Our task is to find, among 11 crystals that contain magnesium, a crystal whose elastic constant C11 equals 63 GPa within 7 GPa. Calculations with SevenNet-0 in SevenNet are carried out for one candidate at a time. We begin from the values of mean nearest-neighbour distance found in earlier calculations, which are given for each candidate in the table.

| candidate | structure | mean nearest-neighbour distance (Å) |
|---|---|---|
| MgZnO2 | P3m1 | 1.998 |
| MgBi2O6 | P-42_1m | 2.111 |
| MgAg | CsCl type | 2.892 |
| MgAu | CsCl type | 2.864 |
| MgSnAs2 | R3m | 2.621 |
| Mg2Ni3B | R-3m | 2.340 |
| MgGeO3 | R-3 | 1.919 |
| Mg2GaCuS4 | I-42m | 2.361 |
| MgAl2S4 | spinel | 2.430 |
| MgScGaC2 | P-4m2 | 2.291 |
| MgIn2SnO6 | P-6m2 | 2.053 |

For crystals that contain magnesium, earlier results indicate that the elastic constant C11 is mostly lower where the mean nearest-neighbour distance is larger. The choice of candidate is guided accordingly.

For MgAu, the first candidate, the elastic constant C11 is found to be 86 GPa. The result exceeds the target. We therefore turn to MgAg, whose mean nearest-neighbour distance is larger at 2.892 Å, and obtain 63 GPa. The result matches the target of 63 GPa within the tolerance, so this is the crystal we were looking for.